Setting pressure so that Al2CO (P-6m2) has the wanted density

This search concerns Al2CO (P-6m2): which pressure gives a density of 3.42 g/cm³, within 0.01 g/cm³? Each run is a SevenNet-0+D3(BJ) calculation in SevenNet. The settings available for the runs are 0, 3, 6 and 9 GPa, and no others.

Run one is at 0 GPa. It gives 3.26 g/cm³.

Because pressure raises the density and the current value is too low, the next setting to try is 6 GPa. This yields 3.37 g/cm³.

Following a straight line through the two latest results, the target should lie near 8.7 GPa. The run at 9 GPa, the nearest setting, gives 3.41 g/cm³.

The value lies within the tolerance of the target, so no further runs are needed.